The question was which of 12 crystals of three elements had a phonon-limited resistivity at 300 K of 7.7 μΩ cm, within 0.8 μΩ cm. The phonon-limited resistivity at 300 K was calculated for one candidate at a time with r2SCAN in the unnamed code. Before the search, the Fermi velocity of every candidate was available from earlier work, and these values were tabulated as follows.

```
candidate              mean Fermi velocity (×10⁵ m/s)
Hf2CN (R-3m)                                     9.38
Al2SbP (R-3m)                                    8.93
InAgAu2 (P3m1)                                  10.73
InCu2Sb (P-6m2)                                 10.19
InCuSn (half-Heusler)                           11.64
WMoC2 (P-6m2)                                    5.53
Hf2GaC (R-3m)                                    6.70
Mo2SbAs (P-6m2)                                  5.12
HfNbN (P3m1)                                     4.05
ZrHfN2 (R-3m)                                    8.56
ZrTaC2 (P4/mmm)                                  8.00
HfNbSi (P3m1)                                    4.70
```

Among crystals of three elements, earlier results had shown that a higher Fermi velocity was mostly accompanied by a lower phonon-limited resistivity at 300 K. I used this to choose the next candidate.

First, InAgAu2 was calculated, with a result of 14.9 μΩ cm.

The value exceeded the target, and InCuSn, whose Fermi velocity of 11.64 ×10⁵ m/s was higher, was calculated next. It gave 8.0 μΩ cm.

This was the crystal that had been sought, and the search ended there.